**Which pressure brings the lattice parameter b of Mg2ZnO3 (Pmmm) to its target value**

At what pressure does the lattice parameter b of Mg2ZnO3 (Pmmm) come to 4.1825 Å, within 0.0020 Å? To answer this, we ran calculations with rigid-ion Morse in LAMMPS 22 Jul 2025 at a sequence of settings. Our runs are restricted to 0, 1.5, 3, 4.5 and 6 GPa, which means any answer must come from among these points.

At 0 GPa, the first calculation returned 4.2168 Å. Since pressure usually shortens the lattice parameters, and the value found so far was too high, the search shifted to 1.5 GPa, where the result was 4.2054 Å. Drawing a straight line through the two most recent results puts the target near 4.5 GPa. We therefore chose 4.5 GPa, which is as close as the settings allow, and found 4.1832 Å. The target of 4.1825 Å is therefore met at 4.5 GPa, where the value is 4.1832 Å, and three runs were needed to get there.

The runs discussed in this report are summarised below, arranged in the order in which they were performed.

| pressure (GPa) | b (Å) |
|---|---|
| 0 | 4.2168 |
| 1.5 | 4.2054 |
| 4.5 | 4.1832 |